## Matching a wanted minimum direct gap within crystals that contain zinc

This search goes through 9 crystals that contain zinc looking for a minimum direct gap of 1.40 eV, within 0.08 eV. We run revTPSS in VASP on one candidate at a time. All geometries come from an earlier relaxation with r2SCAN.

The table gives the known mean atomic mass of each candidate.

```
candidate     structure  mean atomic mass (u)
Rb4ZnAsP            R3m                  73.3
Zn2TeSe           I-42d                  84.3
Zn2Cd4Se3S3        P3m1                  76.1
ZnSn2PbO6            R3                  60.6
Mg5Zn3Se4S4          Cm                  47.6
Sc3Zn2AlO8         R-3m                  30.0
MgZnCd2O4          P3m1                  47.3
ZnSnAsP      I2_12_12_1                  72.5
Mg3Zn5S8             Pm                  41.0
```

Previous calculations on crystals that contain zinc show a pattern: where the mean atomic mass is higher, the minimum direct gap is mostly smaller. This steers our choice. First up is Mg3Zn5S8, with a minimum direct gap of 2.56 eV. That is too high, so we moved to a crystal with a higher mean atomic mass: ZnSn2PbO6, at 60.6 u. It gives 1.98 eV. A straight line through the last two results puts the target at a mean atomic mass of about 80.2 u. Of the candidates left, Zn2TeSe comes closest, with 84.3 u, and it gives 1.38 eV. This is the one we were looking for, found after three runs.